At which pressure does the density of Na2O (antifluorite) reach 2.55 g/cm³, within 0.02 g/cm³? Calculations with PET-OMAD-S in UPET 0.3.1 answer this. We can run at 0, 2.5, 5 and 7.5 GPa and at no other setting.

The run at 0 GPa comes first and gives 2.42 g/cm³. The current value is too low. Pressure raises the density, so 2.5 GPa is the next choice, and it gives 2.54 g/cm³. This lies close enough to the target of 2.55 g/cm³, and the search is complete after two runs.